## Search over biaxial strain in the (001) plane for a target volume per atom in AlCoCuAg (I-4m2)

Using PET-OMat-S in UPET, the biaxial strain in the (001) plane is varied until the volume per atom of AlCoCuAg (I-4m2) lies within 0.020 Å³ of 13.371 Å³. The available settings were limited to -2, -1, 0, +1 and +2 %.

Starting at 0 %, the calculation gives 13.555 Å³. With the value too high, the choice of the next setting follows from the fact that stretching a crystal usually gives it more volume. It is -1 %, with a result of 13.470 Å³. According to a straight line through the two latest runs, the target should be met near -2.2 %. The nearest setting, -2 %, gives 13.370 Å³. This is within the tolerance, and the search ends after three runs.